# Finding the biaxial strain in its plane at which PtSnSe4 (single layer) reaches a target mean nearest-neighbour distance

The aim of this numerical experiment is to find the biaxial strain in its plane at which the mean nearest-neighbour distance of PtSnSe4 (single layer) reaches 2.547 Å, within 0.001 Å, using PBEsol calculations in GPAW 26.7.0. Only the settings -1.2, 0, +1.2 and +2.4 % are admissible in the runs, which means that the search proceeds over these values alone.

A first calculation at 0 % gives a value of 2.539 Å.

As the current result is too low and stretching a crystal usually moves its atoms apart, the search continues on the side this indicates, with +1.2 %. That run gives 2.547 Å.

Since this falls inside the tolerance, the search ends, after two runs in total.